**Which of the crystals that contain oxygen has the electronic permittivity we want?**

In this exercise I search 11 crystals that contain oxygen for an electronic permittivity of 3.61, within 0.10, calculating one candidate at a time with PBE in Quantum ESPRESSO.

Here is the band gap of each candidate, as known from previous calculations.

| candidate | structure | band gap (eV) |
|---|---|---|
| K2CO3 | C2/c | 3.766 |
| MgCdPb2O4 | Pm | 2.017 |
| KTaO3 | Cmcm | 4.175 |
| Mg3ZnO4 | Cmmm | 3.200 |
| ZrSnO4 | I4_1/amd | 2.560 |
| BaZrO3 | I4/mcm | 3.174 |
| BaO2 | I4/mmm | 2.338 |
| BaO | rock salt | 2.138 |
| BiSbO4 | Cmmm | 0.815 |
| TeO2 | P4_32_12 | 2.764 |
| AlInO3 | R3c | 2.314 |

To pick candidates, I rely on what earlier results show for crystals that contain oxygen: those with a larger band gap mostly have a lower electronic permittivity.

I start with ZrSnO4. The calculation gives 5.07.

I need a lower value, so I go to a crystal with a larger band gap. For K2CO3, with 3.766 eV, I get 2.31.

I draw a straight line through the last two points and read off a band gap of about 3.198 eV. Among those left, Mg3ZnO4 (3.200 eV) is nearest, and I get 3.66.

So this crystal is the one I wanted, and I stop here.